Which of 8 point defects in crystals that contain tin had a change in volume per atom of 1.41 %, within 0.10 %? We calculated one candidate after another with PBE+D3(BJ) in VASP.

The table below lists the distance to the site's neighbours of each candidate from earlier calculations.

```
candidate   crystal structure                      defect  mean distance to neighbours (Å)
PtSnSe2S2                  Pm  Bi-doped, cell of 24 atoms                            2.890
GeSn4Se5S5               P3m1                      25% Bi                            2.841
ZrTi2SnS8                C2/m                    12.5% Cl                            2.676
ZnSnSe2                   R3m                    14.3% Al                            2.371
TiSn2S6                 P-3m1  Sb-doped, cell of 36 atoms                            2.582
Sn5Se6S4                P-3m1                       25% P                            2.540
ReSnS4                  P-6m2  Cl-doped, cell of 24 atoms                            2.683
PtSnS4                   P3m1                     6.25% N                            2.153
```

The choice was guided by earlier results for point defects in crystals that contain tin: a larger distance to the site's neighbours mostly went with a larger change in volume per atom. First, ZnSnSe2 with 14.3% Al was calculated and gave −0.19 %. The value fell short of the target, so we moved to a larger distance to the site's neighbours and took Sn5Se6S4 with 25% P (2.540 Å), which gave −1.21 %. The step to Sn5Se6S4 with 25% P led away from the target, against expectation, so the distance to the site's neighbours did not tell the whole story. The search continued. Since the result was too low, we chose GeSn4Se5S5 with 25% Bi, with a larger distance to the site's neighbours of 2.841 Å. It gave 0.98 %. To bring the value up, we picked Bi-doped PtSnSe2S2, with a larger distance to the site's neighbours of 2.890 Å, and obtained 1.39 %. This was the crystal being looked for, and the search ended there.